# Lattice parameter a across crystals of space group P3m1 that contain carbon and the search for a target value

Among 9 crystals of space group P3m1 that contain carbon, I looked for one with a lattice parameter a of 3.3673 Å to within 0.0300 Å. The calculations were done with PBE+D3(BJ) in CP2K, one candidate at a time. For every candidate the mean atomic mass is already available, as shown in the following table.

| candidate | mean atomic mass (u) |
|---|---|
| GeSn3C2 | 75 |
| In2CS | 68 |
| Ge3C | 57 |
| Si4SnC5 | 29 |
| SiC | 20 |
| Si3GeC2 | 30 |
| Si3GeSnC3 | 39 |
| SnGeSiC | 58 |
| GePb3C2 | 120 |

The choice was guided by earlier results for crystals of space group P3m1 that contain carbon, where those with a higher mean atomic mass mostly had a larger lattice parameter a.

The first candidate was GeSn3C2, with a lattice parameter a of 3.8009 Å. Too high, so the search moved to a lower mean atomic mass. The next candidate, Si3GeC2 with 30 u, gave 3.1741 Å. A straight line through the last two results puts the target at a mean atomic mass of about 44 u. Of the candidates left, Si3GeSnC3 comes nearest, at 39 u, and it gave 3.3825 Å. That matches the target of 3.3673 Å within the tolerance, so this is the crystal I was looking for. It took three runs to find it.